At which biaxial strain in the (010) plane does the volume per atom of PdSe2 (P2_1/c) come to 21.542 Å³, within 0.070 Å³? Calculations with optB88-vdW, performed in VASP 6.6.1, are used to answer this. Calculations are available only at the following settings: -3, -2, -1 and 0 %.

At 0 %, the initial run gives 22.421 Å³.
At this stage the result is too high. It is known that stretching a crystal usually gives it more volume. The search therefore moves to -1 %, where the value is 22.069 Å³.
The change was in the correct direction but insufficient, so the search continues further to -2 %, where the value is 21.716 Å³.
The direction was correct but the step too short. Continuing to -3 % gives 21.383 Å³.
The target of 21.542 Å³ lies between the results for the neighbouring settings -3 % and -2 %, but neither result is within the tolerance. The closest is -3 %, with 21.383 Å³. A straight line between the two results reaches the target at about -2.5 %.